# Selecting among films with (0001) faces by work function

Which of 12 films with (0001) faces has a work function of 3.887 eV, within 0.050 eV? To answer this, the candidates are calculated one at a time with PBEsol in Quantum ESPRESSO 7.5.

Earlier calculations give the mean nearest-neighbour distance for every candidate. They are listed below.

```
candidate       crystal structure                     film  mean nearest-neighbour distance (Å)
Cu9Au2Pt(0001)              P-3m1                   19.2 Å                                2.581
Rh3Ru2(0001)                    –  11 Å, Ru at the surface                                2.611
TaNb2Ru9(0001)              P-3m1                    6.7 Å                                2.649
TiCoO3(0001)                  R-3                   13.8 Å                                1.888
AlAg2(0001)                     –   7 Å, Ag at the surface                                2.800
InBi(0001)                      –   8 Å, In at the surface                                2.938
Zr3N2(0001)                  R-3c                    5.2 Å                                2.092
LiSc(0001)                      –  10 Å, Sc at the surface                                3.053
Al2In(0001)                     –   8 Å, Al at the surface                                3.044
In(0001)                      hcp                   13.2 Å                                3.265
Te(0001)                   P3_121                   10.0 Å                                2.814
InAg2(0001)                     –   8 Å, Ag at the surface                                2.833
```

Earlier results for films with (0001) faces show that those with a larger mean nearest-neighbour distance mostly have a smaller work function. This guides the choice.

The first candidate is LiSc(0001). Its work function comes out as 3.791 eV. Since this is too low, InBi(0001) is chosen next. Its mean nearest-neighbour distance, 2.938 Å, is smaller. It gives 3.911 eV. This is the crystal that was looked for. The search ends here.